### Crystals that contain bismuth: identification of a crystal with a target maximum zone-centre phonon frequency without LO shift

Among 15 crystals that contain bismuth, one with a maximum zone-centre phonon frequency without LO shift of 286.9 cm⁻¹ (tolerance 5.0 cm⁻¹) is sought. Each candidate is calculated in turn at the PET-MAD-S 1.6+D3(BJ) level in UPET. Known values of the mean atomic mass for all candidates are given in the following table.

| candidate | structure | mean atomic mass (u) |
|---|---|---|
| BiAsTe2Se | R3m | 123.61 |
| AuBiCl4 | Cmmm | 91.29 |
| Bi3Te2Se | P3m1 | 160.19 |
| Bi2IBr | Cm | 156.19 |
| GeBiTe3 | P-31m | 132.88 |
| BiSb3Te3Se3 | Pm | 119.40 |
| Bi3SbTe3Se3 | Pm | 136.84 |
| BiTeCl | P6_3mc | 124.01 |
| Bi3Te2S | P-3m1 | 152.37 |
| ScAg2BiS4 | P2/m | 74.74 |
| Bi2Sb4Te7Se2 | Cm | 130.41 |
| Li2InBiS4 | C2/m | 58.24 |
| Li2ScBiS4 | C2/m | 49.51 |
| BiTeI | P6_3mc | 154.49 |
| ScBi2SbTe6 | R3m | 135.03 |

Among crystals that contain bismuth, a higher mean atomic mass has mostly been found together with a lower maximum zone-centre phonon frequency without LO shift in earlier results. This trend is used to select candidates. First run: Bi2IBr, with a maximum zone-centre phonon frequency without LO shift of 141.9 cm⁻¹. The result falls short of the target. The next candidate has a lower mean atomic mass: ScAg2BiS4 (74.74 u), which gives 288.3 cm⁻¹. The result matches the target, which identifies this crystal as the one sought and ends the search.